The question for CaSnPbCl6 (P312) is at which biaxial strain in the (0001) plane its band gap reaches 2.871 eV, within 0.010 eV. We are answering it with PBEsol calculations in VASP 6.6.1. The available settings are -2.4, -1.2, 0, +1.2 and +2.4 %, and nothing in between can be run.

First up is the run at 0 %, which gives 2.801 eV.

That is too low, and one run doesn't tell us which way to go, so we tried -1.2 % next. It gives 2.871 eV. We are now within the tolerance of the target, so no further runs are needed. In total the search took two runs.